# Tuning the minimum direct gap of ZnCd3Se3S (Pm) by biaxial strain in the (001) plane

To determine the biaxial strain in the (001) plane that gives ZnCd3Se3S (Pm) a minimum direct gap of 2.103 eV (within 0.010 eV), I performed calculations with PBE0@PBE in GPAW. The atomic positions and cell shapes are those obtained by an earlier relaxation with PBE. The available data are limited to the settings 0, +0.8, +1.6 and +2.4 %.

A first calculation at +2.4 % yields 2.023 eV.

I began at one end of the range of settings, and the result there was too low. All remaining candidates lie on the opposite side, so the second run uses +0.8 %. It gives 2.167 eV.

From the last two runs, a linear estimate puts the target at roughly +1.51 %. At +1.6 %, the nearest available setting, the result is 2.096 eV.

That is close enough to 2.103 eV, and the search is complete.